This section describes a search among 15 crystals that contain tellurium for a band gap of 3.8 eV, with a tolerance of 0.1 eV. Calculations are performed with G0W0@PBE in ABINIT, one candidate at a time. The crystal structures used here had been relaxed beforehand with PBEsol. The following table gives the known mean atomic mass of every candidate.

| candidate | mean atomic mass (u) |
|---|---|
| ZnTeO4 (F-43m) | 42.83 |
| HgTe (P3_121) | 164.09 |
| HgTe (P3_221) | 164.09 |
| Zn2TeSe (P-4m2) | 84.33 |
| MgCd2Te2Se (P3m1) | 97.22 |
| Mg3Te2S (P3m1) | 60.03 |
| ZrTeO4 (Cmmm) | 47.14 |
| BeTe (zinc blende) | 68.31 |
| MgPbTeSe (Pmm2) | 109.52 |
| Ca3Te2Se (P-6m2) | 75.73 |
| K2Te (antifluorite) | 68.60 |
| ZnTe (wurtzite) | 96.49 |
| MgCdTe2 (P-4m2) | 97.98 |
| BaTeSe (Fmmm) | 114.63 |
| RbKTe (half-Heusler) | 84.06 |

Candidates are selected using a trend found in earlier results for crystals that contain tellurium: those with a higher mean atomic mass mostly have a smaller band gap. A first calculation is made for BeTe, yielding 2.8 eV. This result is below the target, so a crystal with a lower mean atomic mass is taken next: ZnTeO4, whose mean atomic mass is 42.83 u. It gives 3.9 eV. The target is thereby met within the tolerance, and this crystal is taken as the one looked for.